The aim here is to find the biaxial strain in the (10-10) plane at which the volume per atom of KSnAs (P6_3mc) reaches 30.95 Å³, within 0.09 Å³. The calculations use PET-MAD-S 1.6 in UPET 0.3.1. The settings available for the runs were -2, -1, 0, +1 and +2 %, and no others.

We start at -2 %, which gives 30.59 Å³.

The value so far is too low. Since stretching a crystal usually gives it more volume, the next setting should lie on the side that corrects this, so we try -1 %, which gives 30.99 Å³.

That is close enough to the target of 30.95 Å³, and the search stops after two runs.